## Setting the pressure so that AlIn2As2P (Cm) has the required density

We seek the pressure at which AlIn2As2P (Cm) has a density of 4.997 g/cm³ (tolerance 0.020 g/cm³). The density is calculated with MACE-MPA-0+D3(BJ), using MACE. The available settings are 0, 2, 4 and 8 GPa. Runs cannot be performed anywhere else.

We start at 0 GPa and obtain 4.743 g/cm³. So far the result is too low, and pressure raises the density. This points to 2 GPa, where we obtain 4.871 g/cm³. Linearly, the target would lie at about 4.0 GPa. The closest setting available is 4 GPa. It gives 4.989 g/cm³. This is within the tolerance of the target, so the search ends here.